At which biaxial strain in the (110) plane does AlRu (CsCl type) have a density of 7.691 g/cm³? A deviation of up to 0.020 g/cm³ is accepted. The search uses LAK calculations run in VASP. Only the settings -1.6, -0.8, 0, +0.8 and +1.6 % are available for runs.

The first run is made at +0.8 %. It gives 7.763 g/cm³.

The current value is too high. It is known that stretching a crystal usually lowers its density. The next setting is chosen on that basis. The run uses +1.6 %. It gives 7.682 g/cm³.

This value is within the tolerance around the target of 7.691 g/cm³. The search is complete after two runs.

An exact 7.691 g/cm³ would follow at roughly +1.511 %, by interpolation between runs.